Search among 11 films that contain oxygen for an electron affinity of 2.6 eV, within 0.1 eV. Each electron affinity is calculated separately, with PBE+D3 in GPAW 26.7.0. Before these calculations, the structures were relaxed with PBE.

From earlier calculations, the band gap is known for every candidate. It is listed below.

```
candidate,crystal structure,film,band gap (eV)
ZnSn2O5(001),Cmcm,10.4 Å,0.635
BeO(100),P4_2/mnm,11.6 Å,5.744
AlGaO3(0001),R-3,17.9 Å,3.505
SiO2(001),–,"7 Å, O at the surface",3.616
In2O3(0001),R-3c,4.9 Å,1.148
BAsO4(100),I-4,6.9 Å,3.316
ZnBe3O4(010),Amm2,6.8 Å,0.494
Ge2N2O(010),Cmc2_1,11.7 Å,1.732
ZnSnO3(100),C2/m,10.4 Å,1.612
ZnO(001),rock salt,13.0 Å,0.701
Al2O3(0001),R-3c,4.4 Å,3.359
```

For films that contain oxygen, a larger band gap mostly goes with a smaller electron affinity. We use this to pick the next candidate.

The search begins with ZnSnO3(100), whose electron affinity is 5.1 eV. Since the result is too high, the next candidate has a larger band gap. This is SiO2(001), with 3.616 eV. Its result: 4.5 eV. The result is above the target. So the next pick is BeO(100), with a larger band gap of 5.744 eV. It gives 1.1 eV. The search ends without a match. The results so far and the search rule place the wanted band gap between 3.616 eV and 5.744 eV. No untried candidate has a band gap in that range. The closest result was that of BeO(100), at 1.1 eV.